Which of 17 crystals that contain selenium has a minimum direct gap of 2.91 eV, within 0.10 eV? Calculations with TASK in VASP answer this, one candidate at a time. The geometries on which these values rest were obtained earlier by relaxation with HSE06+D3.

What is known in advance is the mean atomic mass of each candidate, set out below.

\begin{tabular}{lrr}
\hline
candidate & structure & mean atomic mass (u) \\
\hline
Se2C & rutile & 57 \\
AsSe2 & C2 & 78 \\
Bi4As2Se3 & P-3m1 & 136 \\
Al2Se5 & C2/m & 64 \\
SbSe2 & C2/m & 93 \\
Sb2TeSe2 & R-3m & 106 \\
H3SeC4 & P2\_1/c & 16 \\
BiSe2 & C2/m & 122 \\
H6SeC8 & P2\_1 & 12 \\
In2TeSe & P-3m1 & 109 \\
Sb2TeSe2 & R3m & 106 \\
SiSe2 & CdI2 type & 62 \\
SeC & Pnma & 45 \\
H4SeCN2 & Pmc2\_1 & 15 \\
PH2SeC8F3 & P-1 & 18 \\
Zr3HfSe12 & Cm & 87 \\
SeCO & R3m & 36 \\
\hline
\end{tabular}

Earlier results for crystals that contain selenium show that those with a higher mean atomic mass mostly have a smaller minimum direct gap. This guides the choice among the candidates.

For the first candidate, PH2SeC8F3, the minimum direct gap is found to be 2.01 eV. As the last result is too low, we move to H6SeC8, whose mean atomic mass is lower at 12 u, and obtain 2.95 eV. With this value inside the tolerance, the crystal in question has been found.